### Pressure required for a target density of Ni3PdGe4 (Pm)

At which pressure does the density of Ni3PdGe4 (Pm) reach 9.32 g/cm³, within 0.04 g/cm³? Calculations with PBEsol in VASP 6.6.1 answer this. Runs can be performed at 0, 5, 10 and 15 GPa and at no other setting.

At 0 GPa, the first result is 8.61 g/cm³.

The current value is too low. It is known that pressure raises the density, so the search moves to 5 GPa and obtains 8.87 g/cm³.

The last two runs, joined by a straight line, reach the target at about 13.7 GPa. The run at 15 GPa, the nearest setting, yields 9.33 g/cm³.

The target 9.32 g/cm³ is met within the tolerance, which ends the search after three runs.